We look for an ionisation energy of 4.79 eV, within 0.10 eV, among 10 films with (11-20) faces that contain oxygen. Each candidate gets its own PBEsol calculation in GPAW. Structure relaxation was done separately, with PBE.

We start from earlier calculations of the band gap. The table gives it for every candidate.

| candidate | crystal structure | film | band gap (eV) |
|---|---|---|---|
| AlBiO3(11-20) | R3c | 8.1 Å | 2.8 |
| AlGaCu2O4(11-20) | P-3m1 | 7.4 Å | 0.9 |
| MgBeO2(11-20) | P3m1 | 7.6 Å | 3.4 |
| Al2O3(11-20) | R3m | 10.6 Å | 3.3 |
| MgZnO2(11-20) | P3m1 | 6.6 Å | 2.1 |
| InGaZnO4(11-20) | R3m | 8.4 Å | 1.2 |
| LiNbO2(11-20) | P6_3/mmc | 7.3 Å | 0.4 |
| Cs2O(11-20) | R-3m | 10.6 Å | 0.6 |
| ZnCdO2(11-20) | P3m1 | 3.4 Å | 1.5 |
| In2CO(11-20) | P3m1 | 3.7 Å | 0.4 |

Earlier results for films with (11-20) faces that contain oxygen show that a larger band gap mostly goes with a higher ionisation energy. This guides the choice among these candidates. The search begins with MgZnO2(11-20). The result is 5.92 eV. Above target. We move to a smaller band gap and calculate InGaZnO4(11-20), at 1.2 eV. This gives 6.20 eV. InGaZnO4(11-20) does not follow the rule of thumb. Its result lies further from the target. The band gap is clearly not the only factor, and the search goes on. Since the result is too high, the next choice is LiNbO2(11-20), with a smaller band gap of 0.4 eV. The calculation gives 3.13 eV. A straight line through the last two results puts the target at a band gap of about 0.8 eV. Of the remaining candidates, AlGaCu2O4(11-20) comes nearest, at 0.9 eV. It gives 4.78 eV. This is within the tolerance. The search is complete.